## Finding the pressure that gives ScTaPb2O6 (P4/mmm) a wanted mean nearest-neighbour distance

At which pressure does the mean nearest-neighbour distance of ScTaPb2O6 (P4/mmm) reach 2.146 Å, within 0.001 Å? We answer this with PBE calculations in VASP 6.6.1. Only the settings 0, 2, 4 and 8 GPa are available for runs.

We start at 0 GPa and get 2.160 Å.

Because pressure usually brings the atoms closer together, a value that is too high points to 2 GPa. That run gives 2.153 Å.

A linear estimate from the last two runs points to about 4.0 GPa, so we run at 4 GPa, the closest setting, and get 2.146 Å.

This is within the tolerance, so the search stops here.